Crystals that contain tantalum screened for a given Young's modulus

The Young's modulus was to come to 374.1 GPa, within 5.0 GPa, for one of 9 crystals that contain tantalum. The candidates were calculated singly with PET-MAD-S 1.6 in UPET. The candidates, with their formation energy from earlier calculations, were as follows.

```
candidate	formation energy (eV/atom)
TaVW2 (Pmmm)	-0.097
Ta3NbC2 (P3m1)	-0.696
TaMoC2 (P-6)	-0.090
TaNbAsN (Cm)	-0.808
LiTa2SbN4 (I-4m2)	-0.505
TiTaSi3Ge (C2)	-0.448
ZrTa4C5 (C2/m)	-0.806
HfTa3C4 (Pm-3m)	-0.830
TaNb2CN2 (P3m1)	-1.077
```

The candidates were ordered using earlier results for crystals that contain tantalum: in those, a higher formation energy mostly meant a lower Young's modulus.

First, TaNbAsN was calculated: 351.3 GPa.

Being too low, the result pointed to a lower formation energy. HfTa3C4 (-0.830 eV/atom) was calculated next and gave 378.3 GPa.

That result was within the tolerance, and the search among the crystals ended with this one.